To find, among 13 crystals that contain hafnium, the one with a maximum zone-centre phonon frequency without LO shift of 822.87 cm⁻¹, within 20.00 cm⁻¹, I calculated the candidates one by one using HSE06 in the unnamed plane-wave code. The table below lists the bulk modulus of each candidate, taken from earlier calculations.

| candidate | structure | bulk modulus (GPa) |
|---|---|---|
| HfIn3N4 | Pm-3m | 185.61 |
| HfTaGe | I4/mmm | 168.95 |
| Hf2Co | I4/mcm | 139.51 |
| HfV3C4 | Pm-3m | 303.21 |
| HfTiO4 | I4_1md | 228.60 |
| MgHfF6 | R-3 | 72.27 |
| Zr3HfCN3 | Pm-3m | 269.53 |
| HfTi3CN3 | Pm-3m | 294.13 |
| Hf2AlN | R-3m | 160.15 |
| HfMoSi | P-62m | 194.51 |
| HfMoSi2C4 | P3m1 | 201.18 |
| HfTaSi | P4/nmm | 175.08 |
| HfZn3Ga3 | R-3m | 81.41 |

For crystals that contain hafnium, earlier results show the bulk modulus and maximum zone-centre phonon frequency without LO shift mostly rise together: where the bulk modulus is higher, the maximum zone-centre phonon frequency without LO shift is mostly higher as well. That guided the choice.

For Zr3HfCN3, the first one I calculated, the result was 562.27 cm⁻¹.

This was too low, which called for a higher bulk modulus. I chose HfV3C4 at 303.21 GPa, and the result was 837.41 cm⁻¹.

That makes this crystal the one being looked for, and the search stops here.